## Mean nearest-neighbour distance of Fe2NiPt (P2/m) as a function of biaxial strain in the (001) plane

This section determines, by PBE calculations in VASP, the biaxial strain in the (001) plane that brings the mean nearest-neighbour distance of Fe2NiPt (P2/m) to 2.5590 Å within 0.0030 Å. The set of permitted settings is restricted to -1.5, -0.75, 0, +0.75 and +1.5 %.

The search begins at 0 %, where the value obtained is 2.5998 Å. The setting -0.75 % is chosen next, since the value so far is too high and stretching a crystal usually moves its atoms apart. The calculation at -0.75 % gives 2.5803 Å. Assuming a straight line through the last two results, the target lies near -1.57 %. The run is made at the closest available setting, -1.5 %, and gives 2.5608 Å. With this result the target of 2.5590 Å is reached within the tolerance, and the search stops.